## Which of the crystals that contain lanthanum has the target band gap?

Which of 10 crystals that contain lanthanum has a band gap of 0.461 eV, within 0.100 eV? We calculate the band gap one candidate at a time with r2SCAN in the unnamed plane-wave code. The table below lists the volume per atom for each candidate, taken from earlier calculations.

| candidate | structure | volume per atom (Å³) |
|---|---|---|
| La2MgMnO6 | R-3 | 11.6 |
| LaNiBi | half-Heusler | 25.1 |
| La2AlBiO6 | P4/mmm | 14.1 |
| AcLa3 | Cu3Au type | 39.1 |
| La2BeSb2S | P-6m2 | 34.9 |
| LaCu5 | P6/mmm | 15.5 |
| LaAlSnPbO6 | F-43m | 12.1 |
| La3Lu3Ga2O10 | Fmm2 | 14.1 |
| La2MnZnO6 | R-3 | 11.8 |
| LaPt2Si2 | P4/nmm | 18.3 |

In earlier results for crystals that contain lanthanum, the ones whose volume per atom is larger mostly have a band gap that is smaller, so the volume per atom is a useful guide here.

Our first calculation is for La2MgMnO6 and gives 2.886 eV.

Being too high, this points towards a larger volume per atom. The candidate La2BeSb2S, with a volume per atom of 34.9 Å³, gives 0.514 eV.

With that, the crystal we were after is found, after two runs.